Candidates are drawn from 12 crystals that contain lead, and for each in turn the degree of spin polarisation near the Fermi level is calculated with r2SCAN in VASP 6.6.1. The aim is a value of 95 %, within 2 %. The volume per atom of each candidate is known from earlier calculations and is listed below.

```
candidate,structure,volume per atom (Å³)
NbFePb2O6,P4/mmm,12.842
ZrRuPb2O6,Fm-3m,13.294
CoWPb2O6,Fm-3m,12.611
SrZrVPbO6,F-43m,12.834
TiRuPb2O6,I4/m,12.283
MnNiRhPb,F-43m,15.511
Ba2FePbO6,Fm-3m,13.899
HfRuPb2O6,P4/mmm,13.225
Mn2AlGaPb2,P4mm,20.611
TaRuPb2O6,P4/mmm,12.974
VAg2PbO4,P-6m2,15.871
Ru3Pb2Se2,R-3m,19.753
```

In earlier results for crystals that contain lead, those with a larger volume per atom have mostly shown a lower degree of spin polarisation near the Fermi level. The search makes use of this.

The first candidate is Mn2AlGaPb2, with a degree of spin polarisation near the Fermi level of 32 %. With the result below the target, Ba2FePbO6 follows, having a volume per atom of 13.899 Å³, which is smaller. Its result is 74 %. The result falls short of the target. The next candidate is therefore TiRuPb2O6, whose volume per atom is smaller at 12.283 Å³, and it yields 100 %. Linear estimation from the last two results points to a volume per atom near 12.594 Å³. CoWPb2O6, whose volume per atom is 12.611 Å³, is the closest left, and it gives 100 %. The result exceeds the target. The next candidate is therefore HfRuPb2O6, whose volume per atom is larger at 13.225 Å³, and it yields 91 %. From the last two results, a linear estimate suggests a volume per atom of about 12.952 Å³. The remaining candidate nearest to this is TaRuPb2O6 (12.974 Å³), giving 94 %. That result is within the tolerance, and this crystal is therefore the one sought.